The aim here is to find the biaxial strain in the (11-20) plane at which the density of Sc2AlGa3PN5 (P3) reaches 4.430 g/cm³ within 0.010 g/cm³, using MACE-MPA-0+D3(BJ) calculations in MACE 0.3.16. Runs are available at 0, +1.5, +3 and +4.5 % and at no other settings, which means the setting in question can only be one of these.

Starting at 0 %, the calculation gives 4.510 g/cm³.

It is known that stretching a crystal usually lowers its density. With the current value too high, this pointed the search toward +1.5 %, and the run there gave 4.436 g/cm³. This satisfies the tolerance, and the search is complete.